## Picking one of the zinc-doped crystals by its maximum gap near the Fermi level

Here we search among crystals. There are 13 zinc-doped crystals to choose from. We want a maximum gap near the Fermi level of 1.00 eV (within 0.03 eV). Each calculation uses GPAW 26.7.0 with PBE+D3(BJ) and covers one candidate. Before we start, here is the distance to the site's neighbours of each candidate, taken from earlier calculations.

```
candidate	crystal structure	defect	mean distance to neighbours (Å)
GaInS2	R3m	Zn-doped, cell of 28 atoms	2.433
InSe	R3m	Zn-doped, cell of 28 atoms	2.516
Ga8Te3Se4S	P3m1	Zn-doped, cell of 48 atoms	2.436
GaIn3Se3S	P3m1	Zn-doped, cell of 32 atoms	2.515
Ga3InS4	P3m1	Zn-doped, cell of 32 atoms	2.367
GaSe	P6_3mc	Zn-doped, cell of 48 atoms	2.444
Ga8Se5S3	P3m1	Zn-doped, cell of 48 atoms	2.429
GaInSe2	R3m	Zn-doped, cell of 28 atoms	2.523
GaInSeS	R3m	Zn-doped, cell of 28 atoms	2.446
GaS	R-3m	Zn-doped, cell of 28 atoms	2.365
Ga4TeSe2S	P3m1	Zn-doped, cell of 32 atoms	2.446
Ga4SeS3	Cm	Zn-doped, cell of 32 atoms	2.409
Al4TeSeS2	P3m1	Zn-doped, cell of 32 atoms	2.424
```

Among zinc-doped crystals, a larger distance to the site's neighbours mostly goes with a smaller maximum gap near the Fermi level. This guides our choice.

We start with Zn-doped GaSe. The result is 0.51 eV.

With the result below the target, the search moved to Zn-doped Ga3InS4, whose distance to the site's neighbours is smaller at 2.367 Å, and obtained 1.01 eV.

That is our crystal. In total we made two runs.